For In5Sb2P3 (Cm), the aim is a volume per atom of 24.8 Å³, within 0.3 Å³. The question is what share of In replaced by Al gets there, and PET-MAD-S 1.6 calculations in UPET answer it. Here the choice is restricted: a run can be set up at 0, 40, 60, 80 and 100 %, but nowhere else.

The search opens at 40 %, with a result of 26.8 Å³.

With the value too high and no direction yet known, the next calculation goes to 60 %. It returns 25.9 Å³.

Drawing a straight line through the last two results points to roughly 84 %. The closest setting on offer, 80 %, yields 24.9 Å³.

Close enough: the search is complete.